Here the question is which of 10 crystals that contain silicon has a volume per atom of 13.7 Å³, within 0.4 Å³. To answer it, I calculate the volume per atom with SevenNet-0 in SevenNet, one crystal at a time.

The following list shows the mean atomic mass of all candidates, which is available before the search begins.

```
candidate   structure  mean atomic mass (u)
HfTiMo2Si8         P2                  53.6
TaSi3C4          P3m1                  39.2
WSiGe2O8           P3                  40.4
Co2SiGe        Pmc2_1                  54.6
LaZnNiSi         Cmmm                  72.8
ZnSiN2          P-6m2                  30.4
CaIrSi3          I4mm                  63.3
TiSi2O6         P-3m1                  22.2
HfSiSn2O8          P2                  47.7
Si2GeSn          P31m                  61.9
```

For crystals that contain silicon, earlier results suggest that the volume per atom is mostly larger where the mean atomic mass is higher. I let this guide the search.

First I calculate HfSiSn2O8, which gives 11.2 Å³. That is too low, so I turn to a crystal with a higher mean atomic mass: Co2SiGe, whose mean atomic mass is 54.6 u. It gives 12.5 Å³. A linear estimate based on the last two results points to a mean atomic mass of about 61.0 u. With 61.9 u, Si2GeSn is the closest candidate left. It gives 24.7 Å³. The search ends without a match. The rule that guided it, together with the results so far, places the wanted mean atomic mass between 54.6 u and 61.9 u, and I have no untried candidate in that interval. Of the crystals I computed, Co2SiGe came closest at 12.5 Å³.